## Matching a target maximum zone-centre phonon frequency without LO shift within crystals of two elements

I search 10 crystals of two elements for a maximum zone-centre phonon frequency without LO shift of 548 cm⁻¹ ± 20 cm⁻¹, calculating one candidate after another with r2SCAN in VASP. I start from the volumes per atom of the candidates, which earlier calculations provide:

<table>
<tr><th>candidate</th><th>structure</th><th>volume per atom (Å³)</th></tr>
<tr><td>LiH</td><td>rock salt</td><td>8.04</td></tr>
<tr><td>ThP</td><td>CsCl type</td><td>22.51</td></tr>
<tr><td>SiC2</td><td>P3m1</td><td>8.89</td></tr>
<tr><td>NbPt2</td><td>I4/mmm</td><td>16.25</td></tr>
<tr><td>PtSb2</td><td>Pa-3</td><td>22.90</td></tr>
<tr><td>Al2Cu</td><td>P-3m1</td><td>14.26</td></tr>
<tr><td>BeCu2</td><td>cubic Laves</td><td>11.82</td></tr>
<tr><td>Ag3Sn</td><td>I4/mmm</td><td>18.90</td></tr>
<tr><td>BaPb2</td><td>CdI2 type</td><td>37.99</td></tr>
<tr><td>Ta2N</td><td>CdI2 type</td><td>13.40</td></tr>
</table>

For crystals of two elements, earlier results show volume per atom and maximum zone-centre phonon frequency without LO shift mostly moving in opposite directions: a larger volume per atom usually means a lower maximum zone-centre phonon frequency without LO shift. I pick candidates accordingly.

My first run is for Ag3Sn. The maximum zone-centre phonon frequency without LO shift is 139 cm⁻¹. That is too low, so I turn to a crystal with a smaller volume per atom: LiH, at 8.04 Å³. It gives 616 cm⁻¹. Fitting a straight line to the last two results gives a volume per atom of about 9.59 Å³. The nearest candidate left is SiC2, at 8.89 Å³, which gives 1131 cm⁻¹. Contrary to the rule of thumb, the result for SiC2 drifted away from the target. The volume per atom is not the only factor. Since the value is too high, we move to NbPt2, which has a larger volume per atom (16.25 Å³). The result is 172 cm⁻¹. The linear estimate from the last two runs is a volume per atom near 13.36 Å³. The closest remaining candidate is Ta2N, at 13.40 Å³. It gives 556 cm⁻¹. The result is close enough to 548 cm⁻¹. I take this crystal as the answer.